**Tuning the Fermi velocity of LuH2 (fluorite) by pressure**

The question is which pressure gives LuH2 (fluorite) a Fermi velocity of 7.324 ×10⁵ m/s, within 0.009 ×10⁵ m/s. Runs at several settings with PBE in CP2K answer it. For reference, the available settings are 0, 2, 4 and 8 GPa, and no others.

A first run is made at 0 GPa. The result is 7.219 ×10⁵ m/s. Since the first run already used the outermost setting and fell short, only one side of the range is left to try. With 2 GPa, the value comes out at 7.271 ×10⁵ m/s. A linear estimate based on the two most recent runs points to about 4.0 GPa. Running at the nearest setting, 4 GPa, gives 7.319 ×10⁵ m/s. The value is now close enough to 7.324 ×10⁵ m/s, and the search ends after three runs.